Among 13 elemental crystals, we look for one with an elastic constant C12 of 251.4 GPa, within 5.0 GPa. The elastic constant C12 is calculated with SevenNet-l3i5 in SevenNet for one candidate after another. Below is the mean nearest-neighbour distance of each candidate, taken from earlier calculations.

| candidate | mean nearest-neighbour distance (Å) |
|---|---|
| In (bcc) | 3.3067 |
| Sn (I4/mmm) | 3.3291 |
| Sb (fcc) | 3.3835 |
| Au (bcc) | 2.8750 |
| Sr (fcc) | 4.2632 |
| Al (hcp) | 2.8263 |
| Li (fcc) | 3.0528 |
| Ca (I4/mmm) | 3.7936 |
| In (fcc) | 3.3933 |
| Te (P3_121) | 2.8819 |
| Sn (diamond) | 2.8812 |
| W (bcc) | 2.7618 |
| Na (I4/mmm) | 3.6258 |

Earlier results for elemental crystals show that those with a larger mean nearest-neighbour distance mostly have a lower elastic constant C12. We use this to guide the choice. The first candidate is In (fcc), and its elastic constant C12 comes out as 32.8 GPa. Too low, then, and so the next candidate should have a smaller mean nearest-neighbour distance. We take W (2.7618 Å) and find 254.6 GPa. That is close enough to the target of 251.4 GPa, so this crystal is our answer.